# Selecting a crystal with a set density from crystals that contain magnesium

Task: find which of 10 crystals that contain magnesium has a density of 3.90 g/cm³, within 0.08 g/cm³. The density is calculated for one candidate at a time with r2SCAN in VASP 6.6.1. The mean atomic mass of each candidate is already known:

```
candidate,structure,mean atomic mass (u)
Mg2Pb,CdI2 type,85.3
Mg2Cd2Te3Se,Cm,91.9
KMgSb,P4/nmm,61.7
MgPbSeS,P-6m2,85.6
MgAs2P2,P2_1/c,47.2
Mg10TlPb,C2,54.6
MgAs4,P2_1/c,64.8
MgZnO2,Pmmn,30.4
MgScGaO4,R3m,29.0
Mg4SiSnO8,P3m1,26.6
```

In earlier results on crystals that contain magnesium, mean atomic masses and densities mostly rise together, a higher mean atomic mass going with a higher density. The search relies on this.

First, MgScGaO4 is calculated. Its density is 4.27 g/cm³.

Too high. A candidate with a lower mean atomic mass is next, Mg4SiSnO8 (26.6 u), which gives 3.93 g/cm³.

The search stops here, since this crystal matches 3.90 g/cm³.